# Linear thermal expansion coefficient at 300 K of crystals that contain phosphorus: selection of a candidate

The question is which of 11 crystals that contain phosphorus has a linear thermal expansion coefficient at 300 K within 1 ×10⁻⁶/K of 10 ×10⁻⁶/K. PET-OMAD-S calculations in UPET 0.3.1 are done for one candidate at a time.

For each candidate, the Debye temperature is already known from earlier calculations and is shown in the table.

\begin{tabular}{lrr}
\hline
candidate & structure & elastic Debye temperature (K) \\
\hline
Ga4PN3 & P-43m & 528 \\
Ga3P2N & P3m1 & 418 \\
Ba2PI & R-3m & 168 \\
GaB2P3 & P3m1 & 571 \\
Ca6AsP2I3 & C2/m & 255 \\
AlGa2AsP2 & I-4m2 & 390 \\
K2Mg2SbP & Imma & 263 \\
Sc2SbP & P4/mmm & 372 \\
AlPO4 & I-4 & 418 \\
Ga3AsP2 & I-4m2 & 366 \\
Al6PN5 & P31m & 795 \\
\hline
\end{tabular}

For crystals that contain phosphorus, earlier results indicate that the linear thermal expansion coefficient at 300 K is mostly smaller when the Debye temperature is higher. This rule guided the next choice. The first candidate is K2Mg2SbP, with a linear thermal expansion coefficient at 300 K of 24 ×10⁻⁶/K. The value exceeds the target. Next is GaB2P3, whose Debye temperature is higher, at 571 K. The result is 3 ×10⁻⁶/K. Too low a value calls for a lower Debye temperature. The next candidate, Ga3P2N with 418 K, gives 7 ×10⁻⁶/K. The result is too low, so a crystal with a lower Debye temperature is chosen next: Sc2SbP, with 372 K. It gives 11 ×10⁻⁶/K. The search ends here, as this crystal fits the target. In total, four runs were made.